### Screening crystals of four elements for a crystal with a given effective electron mass

Using RPBE in GPAW, we compute the effective electron mass of 13 crystals of four elements one by one until a candidate reaches 0.430 mₑ within 0.060 mₑ. The crystal structures come from a prior relaxation with PBEsol.

Earlier calculations give the following values of minimum direct gap for the candidates.

```
candidate   structure  minimum direct gap (eV)
ScAlInN3         P2_1                      2.8
AlGa2P2N         Imm2                      0.5
AlGa2InO6          Cm                      2.4
NbAlSi2O8       I-4m2                      3.6
SiGe2SnO8        P2/m                      1.8
GePbSeS        Pmn2_1                      0.5
NbAgSO2          Ima2                      1.1
ScAlBi2O6       P-6m2                      1.7
SiGePbN4   I2_12_12_1                      0.7
YNbSi2O8        I-4m2                      2.9
AlGaInP3         P3m1                      1.3
GaInTeS        Pmn2_1                      1.1
ZrSi2GeO8       I-4m2                      1.6
```

Among crystals of four elements, earlier results indicate that the minimum direct gap and the effective electron mass mostly rise together, with a larger minimum direct gap pointing to a larger effective electron mass. This guides the search.

The first candidate is NbAlSi2O8, whose effective electron mass comes out at 1.520 mₑ.

A smaller minimum direct gap should lower the result, so we calculate AlGa2InO6, with 2.4 eV, and find 0.254 mₑ.

From a straight line through the two most recent results, the target corresponds to a minimum direct gap of about 2.6 eV. The closest remaining crystal is ScAlInN3 (2.8 eV), with a result of 0.459 mₑ.

This crystal fulfils the criterion, which concludes the search.